This brief searches 12 crystals that contain titanium for a density of 8.2 g/cm³ within 0.2 g/cm³. Candidates are calculated one by one with PET-OMat-S in UPET 0.3.1.

Known values of mean atomic mass for all candidates are as follows.

| candidate | structure | mean atomic mass (u) |
|---|---|---|
| Ti3AlN4 | Pm-3m | 28.33 |
| BaSr2Ti2SnO9 | P3m1 | 44.73 |
| Ti3Au | Pm-3n | 85.14 |
| Ti2CoPt | P4/mmm | 87.44 |
| TiCrN2 | R-3m | 31.97 |
| TiAlInCu | P4mm | 63.30 |
| TiMo2 | P2_1/m | 79.92 |
| HfTi | C2/m | 113.18 |
| La2ScTiO6 | Pm | 46.66 |
| BaSrTi2O6 | I4mm | 41.67 |
| BaTi2SnO6 | P4/mmm | 44.78 |
| TiAl3 | C2/m | 32.20 |

Earlier results for crystals that contain titanium show that those with a higher mean atomic mass mostly have a higher density, which guides the choice.

The search starts with HfTi, which gives 9.4 g/cm³. Too high, so the search moves to a lower mean atomic mass and takes Ti2CoPt, with 87.44 u. The result is 9.9 g/cm³. Against the rule of thumb, Ti2CoPt lands further from the target. The mean atomic mass alone does not decide the outcome, and the search goes on. As the value is above the target, TiAlInCu is chosen next for its lower mean atomic mass of 63.30 u. It yields 6.4 g/cm³. A straight line through the last two results puts the target at a mean atomic mass of about 75.71 u. Of those left, TiMo2 comes nearest (79.92 u) and gives 8.3 g/cm³. TiMo2 meets the target with 8.3 g/cm³, after four runs.